### Searching crystals with the zinc-blende structure for a chosen lattice parameter a

Which of 13 crystals with the zinc-blende structure has a lattice parameter a of 6.160 Å, within 0.070 Å? We calculate the lattice parameter a with SevenNet-l3i5 in SevenNet 0.13.0, one candidate at a time. For every candidate, the mean atomic mass is already known. It is given in the following table.

```
candidate,mean atomic mass (u)
GaSb,96
BN,12
ZnS,49
InN,64
BAs,43
PtSi,112
MnSb,88
TaN,97
HfC,95
SiC,20
TaGe,127
TiGe,60
BP,21
```

For crystals with the zinc-blende structure, a higher mean atomic mass has mostly gone together with a larger lattice parameter a in earlier results, and this helps us decide which candidate to try.

For ZnS, the first candidate, the calculated lattice parameter a is 5.450 Å. Since the result is below the target, we look for a higher mean atomic mass. MnSb, at 88 u, gives 6.194 Å. This result meets the tolerance, so this crystal is the one we wanted.